### Finding the strain along [001] under uniaxial stress that gives Si2N2O (Cmc2_1) the wanted minimum direct gap

Calculations with GPAW at the HSE06@PBE level are employed to determine the strain along [001] under uniaxial stress at which the minimum direct gap of Si2N2O (Cmc2_1) equals 6.570 eV within 0.010 eV. The geometries entering these calculations stem from an earlier relaxation with PBEsol. Because runs can be performed only at -1, 0, +1 and +2 %, the discussion that follows is confined to these settings.

At +1 %, the initial calculation yields 6.433 eV.

The first value undershoots, and to learn which way to proceed a run at 0 % is added, which gives 6.504 eV.

On a linear estimate the target lies at about -0.9 %, and at -1 %, the nearest setting available, one obtains 6.566 eV.

Since this meets the target of 6.570 eV within the tolerance, the search ended here, having required three runs in all.